### Finding a suitable formation energy among crystals that contain carbon

Which of 8 crystals that contain carbon has a formation energy of -0.5829 eV/atom, within 0.0400 eV/atom? To answer this, we calculate the formation energy with PBE in CP2K, one candidate at a time. Each candidate's volume per atom has been calculated before, and the values are summarised below.

| candidate | volume per atom (Å³) |
|---|---|
| Si4Ge2SnC (Cm) | 20.097 |
| TaVC (P3m1) | 12.451 |
| TiNbC (R3m) | 13.709 |
| Si2GePb3C6 (P31m) | 15.002 |
| Ta2NbC3 (C2/m) | 11.192 |
| V4CN3 (Pm-3m) | 8.779 |
| B13C2 (R-3m) | 7.459 |
| SiSnPbC (Pmm2) | 23.854 |

Earlier results for crystals that contain carbon show that those with a larger volume per atom mostly have a higher formation energy, and this guides the choice of candidates. First we calculate Si4Ge2SnC and obtain 0.2996 eV/atom. Too high. TaVC, with a smaller volume per atom of 12.451 Å³, comes next. It yields -0.5584 eV/atom. This crystal therefore meets the target, and the search stops after two runs.